The question considered here is which pressure gives RbBr (rock salt) a band gap of 4.89 eV, to within 0.02 eV. It is answered with LAK calculations carried out in VASP. The set of settings at which calculations were possible is limited to 0, 0.5, 1 and 2 GPa.

The starting point is 0 GPa, for which the calculation returns 4.81 eV.
A value that is too low at an extreme setting leaves only one direction open. Accordingly, 1 GPa was examined next, and it gave 4.99 eV.
The last two results, joined by a straight line, indicate a setting of about 0.44 GPa. The next run uses the closest available value, 0.5 GPa, and gives 4.90 eV.
With 4.90 eV at 0.5 GPa, the target of 4.89 eV is reached within the tolerance after three runs in total.